### Which pressure gives HfTiS2O2 (Cmmm) the lattice parameter a we want

Take HfTiS2O2 (Cmmm). Which pressure gives it a lattice parameter a of 6.5317 Å, to within 0.0100 Å? We'll find out by running PBEsol in ABINIT. The choices are 0, 4, 8, 12 and 16 GPa. Those are the only settings we can run.

Start with 0 GPa. It comes out at 6.6765 Å. Our value is too high. Because pressure usually shortens the lattice parameters, the next step is 8 GPa. It gives 6.5695 Å. The straight line through the last two results reaches the target near 10.8 GPa. So next is 12 GPa, the closest we have. That gives 6.5248 Å. That is close enough to 6.5317 Å. The search is done after three runs.